Which of 16 crystals of space group Cm has a transverse speed of sound of 4.363 km/s, within 0.100 km/s? We calculate transverse speed of sound for one candidate at a time, at the PET-OMAD-S level with UPET.

The table below lists the known mean atomic mass of every candidate.

| candidate | mean atomic mass (u) |
|---|---|
| Ga2In4Sb3As3 | 99.06 |
| Ba2Mg4Sb3As | 81.21 |
| Si3GeSn3 | 73.29 |
| AlGaIn4P6 | 61.82 |
| Zr3Nb3CN5 | 52.87 |
| ZnCd4Se3S2 | 81.61 |
| Si8Ge3C | 37.88 |
| AlGaInAs3 | 72.72 |
| Mg2Zn4Te3S3 | 65.76 |
| AlGa3InAs3P2 | 63.77 |
| AlB2SbAsP | 46.04 |
| MgCd2Hg3S6 | 86.94 |
| B3SbAsP | 43.35 |
| KNaAg4S3 | 65.53 |
| Al5BP6 | 27.63 |
| Zr2Hf2CN3 | 74.18 |

Guided by earlier results for crystals of space group Cm, in which a higher mean atomic mass mostly accompanies a lower transverse speed of sound, the search picks candidates accordingly.

The calculation for ZnCd4Se3S2 comes first and returns 1.836 km/s. Since the value is too low, Al5BP6 is tried next, having a lower mean atomic mass of 27.63 u. It yields 4.376 km/s. With this, the crystal sought is found after two runs.